Finding the biaxial strain in the (100) plane that gives NbAlRu2 (P4/mmm) its wanted Fermi velocity

Calculations with PBEsol in GPAW tell us at which biaxial strain in the (100) plane the Fermi velocity of NbAlRu2 (P4/mmm) equals 4.369 ×10⁵ m/s within 0.005 ×10⁵ m/s. Only the settings -1.5, -1, -0.5 and 0 % are available for a run, and the search stays within them.

A first run at 0 % returns 4.479 ×10⁵ m/s.
The search starts at the end of the available range, but the value there is too high. As a result, every remaining candidate lies on one side, and −0.5 % comes next. It yields 4.478 ×10⁵ m/s.
The direction is right, the step too small. At −1.5 %, further along, we obtain 4.370 ×10⁵ m/s.
With 4.370 ×10⁵ m/s at −1.5 %, the result lies close enough to 4.369 ×10⁵ m/s, and the search ends after three runs.

All runs from the steps above appear in the table below, in the sequence in which they take place.

```
strain (%)	mean Fermi velocity (×10⁵ m/s)
0	4.479
-0.5	4.478
-1.5	4.370
```